**Finding the share of Sc replaced by Ga at which Sc2O3 (R-3c) reaches a chosen formation energy**

For Sc2O3 (R-3c), the question is what share of Sc replaced by Ga gives a formation energy of −1.80 eV/atom, within 0.09 eV/atom. Runs at different settings were calculated in SIESTA with AM05. No settings other than 0, 25, 50, 75 and 100 % can be used in the calculations.

At 75 %, the first calculation gives −2.26 eV/atom.

So far the value is too low, and one run cannot tell which way to go. The second run, at 25 %, gives −3.14 eV/atom.

The result is further from the target than before. The next run is therefore at 100 %, on the other side, and gives −1.84 eV/atom.

This result is close enough to the target of −1.80 eV/atom, and the search stops after three runs.